We search 13 crystals with the cubic perovskite structure that contain oxygen for one with a density of 8.4 g/cm³, within 0.1 g/cm³, and calculate the density with r2SCAN in GPAW for one candidate at a time. The table below lists the mean atomic mass of each candidate, which is already known.

```
candidate  mean atomic mass (u)
SrZrO3                    45.37
SrHfO3                    62.82
BaMoO3                    56.26
LaScO3                    46.37
KTaO3                     53.61
LaAuO3                    76.78
TiBiO3                    60.97
BaPbO3                    78.51
MgZrO3                    32.71
SrTiO3                    36.70
KNbO3                     36.00
HfCdO3                    67.78
NaSbO3                    38.55
```

The search relies on earlier results for crystals with the cubic perovskite structure that contain oxygen, in which a higher mean atomic mass mostly comes with a higher density.

For MgZrO3, the first candidate, we get 4.0 g/cm³.

The last value lies below the target, so the next candidate needs a higher mean atomic mass. We choose LaAuO3 (76.78 u), which gives 8.9 g/cm³.

The linear estimate through the last two points is a mean atomic mass of 72.28 u. The nearest candidate still open is HfCdO3, with 67.78 u. The result is 8.3 g/cm³.

This crystal meets the criterion, and the search closes.